For W3MoSe4S4 (Pm), the strain along [010] under uniaxial stress giving a volume per atom of 19.213 Å³, within 0.020 Å³, is located through PET-MAD-S 1.6+D3(BJ) calculations in UPET. The available settings are limited to -1.5, -0.75, 0, +0.75 and +1.5 %. No other values can be run.

The first run, at 0 %, gives 19.337 Å³. The current value is too high, and stretching a crystal usually gives it more volume. The search therefore moves to −1.5 %. The result there is 19.151 Å³. The last two runs, joined by a straight line, meet the target at roughly −1.00 %. The next run is at −0.75 %: 19.253 Å³. Look at −1.5 % and −0.75 %. No other setting lies between them. The target of 19.213 Å³ falls between their results. But both results miss the tolerance. So the search ends with −0.75 % as the closest, at 19.253 Å³. Drawing a straight line between the two results gives about −1.04 %.